For MgSe (wurtzite), the share of Se replaced by S is varied until the lattice parameter c is within 0.02 Å of 6.60 Å. The runs use PBEsol in VASP. Results can be obtained for 0, 33.3, 50, 83.3 and 100 %, and for no setting in between or beyond.

Starting at 33.3 %, the result is 6.65 Å.
Since the result is too high and the direction of change is unknown from one point, a run at 83.3 % is added. It yields 6.48 Å.
From a straight line through the two latest points, the target lies at about 48 %. At 50 %, the nearest setting, the result is 6.59 Å.
The result lies close enough to the target of 6.60 Å, so no further run is needed.